Which biaxial strain in the (0001) plane gives HfSe2 (CdI2 type) the band gap we want

Using HSE06@PBE in GPAW 26.7.0, we look for the biaxial strain in the (0001) plane at which HfSe2 (CdI2 type) reaches a band gap of 0.99 eV, allowing 0.01 eV either way. All geometries were relaxed with PBE+D3(BJ) beforehand. Only a fixed set of settings is available for runs, namely -1.5, -1, -0.5 and 0 %.

Our first run is at -1.5 %, with a result of 0.80 eV.

With the first run at one end of the range and its value too low, the remaining choices all lie on one side. Running -1 % gives 0.90 eV.

A straight line through the last two runs reaches the target at about -0.55 %. The nearest available setting is -0.5 %, which gives 0.99 eV.

This falls inside the tolerance, so the search is finished.